Looking among crystals that contain gallium for a set elastic constant C44

An elastic constant C44 of 38.3 GPa, to within 3.0 GPa, is wanted from among 9 crystals that contain gallium. The elastic constant C44 is worked out in UPET 0.3.1 with PET-MAD-S 1.6, one crystal at a time. The formation energy of every candidate is already known from earlier calculations. The values are these.

```
candidate           formation energy (eV/atom)
AlGaB2N4 (P3m1)                        −0.8514
GaIr2Sb (P-6m2)                        −0.2377
Al3Ga2As5 (R3m)                        −0.5472
Al3Ga4InSb8 (R3m)                      −0.2387
Al3Ga3Sb5As (P3m1)                     −0.2717
AlGa3In2N6 (P31m)                      −0.6143
Ga2TeS (R-3m)                          −0.2909
Ga5SbAs6 (P31m)                        −0.2185
Al3GaIn2N6 (P3m1)                      −0.8808
```

Among crystals that contain gallium, a higher formation energy has mostly gone with a lower elastic constant C44 in earlier results. The search uses this as a guide, within crystals that contain gallium. The search starts with Ga5SbAs6, whose elastic constant C44 comes out at 18.3 GPa. That is too low, so next comes a crystal with a lower formation energy: Ga2TeS, at −0.2909 eV/atom. It gives 21.5 GPa. Joining the last two points with a straight line gives a formation energy near −0.6710 eV/atom. AlGa3In2N6, with −0.6143 eV/atom, is nearest among the rest and gives 78.6 GPa. Since the value is too high, Al3Ga2As5 is chosen for its higher formation energy of −0.5472 eV/atom. Its result is 35.0 GPa. The search ended without a match. The results so far and the rule guiding the search put the formation energy of the wanted crystal between −0.6143 eV/atom and −0.5472 eV/atom. No untried candidate falls in that range. The closest result was that of Al3Ga2As5, at 35.0 GPa.